Of 16 crystals that contain chromium, one with a maximum atomic spin moment of 3.013 μB, within 0.080 μB, is sought. Each candidate is calculated in turn with PBE in VASP. The mean nearest-neighbour distance of each candidate is known from earlier calculations:

\begin{tabular}{lrr}
\hline
candidate & structure & mean nearest-neighbour distance (Å) \\
\hline
Mg2CrFe & P4/mmm & 2.78 \\
CrSi & zinc blende & 2.37 \\
Cr4MoN5 & R-3m & 2.08 \\
CsCrP2Te7 & C2 & 2.67 \\
ZnCr4CdS8 & F-43m & 2.40 \\
MnCrB8 & P2/m & 1.79 \\
Y2VCrO6 & P4/mmm & 2.06 \\
Zr2HfCrN4 & P4mm & 2.16 \\
CrCu2SnS4 & I-42m & 2.31 \\
CrRh3 & Cu3Au type & 2.68 \\
Mn3CrTe4 & C2/m & 2.83 \\
Ta2CrN3 & P-6 & 2.06 \\
Rb2CrHgF6 & Fm-3m & 2.26 \\
ZnCr2Te4 & spinel & 2.70 \\
TiCrN2 & P4/mmm & 2.09 \\
CrNiPdPt & Cmmm & 2.60 \\
\hline
\end{tabular}

Trend for crystals that contain chromium from earlier results: larger mean nearest-neighbour distance, mostly larger maximum atomic spin moment. The candidates are chosen accordingly.

The first candidate is Zr2HfCrN4. Its maximum atomic spin moment: 2.777 μB. Too low, so a crystal with a larger mean nearest-neighbour distance is next: Rb2CrHgF6, with mean nearest-neighbour distance 2.26 Å. It gives 2.170 μB. The result for Rb2CrHgF6 moved away from the target, against the rule of thumb. So mean nearest-neighbour distance is not all that counts. The search continues. Since the last result is too low, the next candidate has a larger mean nearest-neighbour distance: CrNiPdPt, at 2.60 Å, giving 2.384 μB. Since the last result is too low, the next candidate has a larger mean nearest-neighbour distance: Mg2CrFe, at 2.78 Å, giving 3.577 μB. Estimate (straight line, last two results): mean nearest-neighbour distance of 2.69 Å. Remaining candidate closest to it: CrRh3, 2.68 Å. Result: 1.898 μB. Linear estimate from the last two results: mean nearest-neighbour distance about 2.75 Å. Closest remaining candidate: ZnCr2Te4, at 2.70 Å. Result: 3.021 μB. The target is 3.013 μB, and this crystal meets it. Total: six runs.